# Matching a prescribed effective electron mass within crystals that contain cadmium

This section identifies which of 13 crystals that contain cadmium has an effective electron mass of 0.25 mₑ, within 0.02 mₑ. The effective electron mass is calculated for one candidate at a time with PBEsol in VASP. The table below lists the band gap of each candidate, taken from earlier calculations.

```json
[
  {"candidate": "Cd2PbTe2Se", "structure": "Imm2", "band gap (eV)": 0.9},
  {"candidate": "MnIn2CdCl6", "structure": "R3", "band gap (eV)": 1.7},
  {"candidate": "MgCdSn2O4", "structure": "Pm", "band gap (eV)": 0.8},
  {"candidate": "Cd4Te3Se", "structure": "P-4m2", "band gap (eV)": 0.5},
  {"candidate": "Cd12TeSe2S9", "structure": "P31m", "band gap (eV)": 0.4},
  {"candidate": "Li4MgCdO4", "structure": "C2/m", "band gap (eV)": 1.2},
  {"candidate": "Mg2ZnCdS4", "structure": "R-3m", "band gap (eV)": 1.2},
  {"candidate": "ZnCdHgS3", "structure": "Imm2", "band gap (eV)": 0.6},
  {"candidate": "Rb2CdI4", "structure": "I4/mmm", "band gap (eV)": 1.6},
  {"candidate": "Na4MgCdCl8", "structure": "P2/m", "band gap (eV)": 4.0},
  {"candidate": "Mg3Cd3SeS5", "structure": "Pmm2", "band gap (eV)": 0.6},
  {"candidate": "Ba3CdF8", "structure": "Pm-3m", "band gap (eV)": 4.6},
  {"candidate": "Rb2CdPbCl6", "structure": "P4/mmm", "band gap (eV)": 0.9}
]
```

Earlier results for crystals that contain cadmium show that those with a larger band gap mostly have a larger effective electron mass. This trend guides the choice of candidates. Calculated first, MnIn2CdCl6 has an effective electron mass of 1.45 mₑ. As the result exceeds the target, the next candidate has a smaller band gap. This is Cd12TeSe2S9, at 0.4 eV, which gives 0.09 mₑ. This is too low, so a crystal with a larger band gap is taken next: Cd2PbTe2Se, whose band gap is 0.9 eV. It gives 0.32 mₑ. Since the result is too high, Mg3Cd3SeS5 is chosen next for its smaller band gap (0.6 eV). Its calculation yields 0.25 mₑ. This crystal thus meets the target of 0.25 mₑ within the tolerance and ends the search after four runs.